We have 9 crystals that contain silicon and want one with a minimum direct gap of 1.34 eV, give or take 0.10 eV. The minimum direct gap is obtained from LDA calculations in VASP, for one candidate after another.

The table below gives the known mean atomic mass of each candidate.

```
candidate        mean atomic mass (u)
Si3Ge3N8 (Imm2)                  29.6
SiGeS4 (I4_1/a)                  38.2
SiGeO4 (Pmn2_1)                  27.5
ZrSi2O6 (C222)                   27.0
Si3Ge (P-4m2)                    39.2
TiSiC2 (R3m)                     25.0
Si3GeO8 (P2/m)                   23.7
Zr3Si3N8 (R3)                    33.6
SiGeSn2O8 (I-4)                  38.8
```

The choice is guided by what earlier results show for crystals that contain silicon, namely that a higher mean atomic mass mostly comes with a smaller minimum direct gap.

We calculate Si3Ge first and obtain 0.51 eV. That is too low, so next we take a crystal with a lower mean atomic mass: Zr3Si3N8, whose mean atomic mass is 33.6 u. It gives 2.42 eV. A linear estimate based on the last two results suggests a mean atomic mass of about 36.8 u. We therefore calculate SiGeS4, whose mean atomic mass of 38.2 u is the nearest remaining, and find 1.30 eV. This result is within the tolerance of the target value, so the search stops, having needed three runs.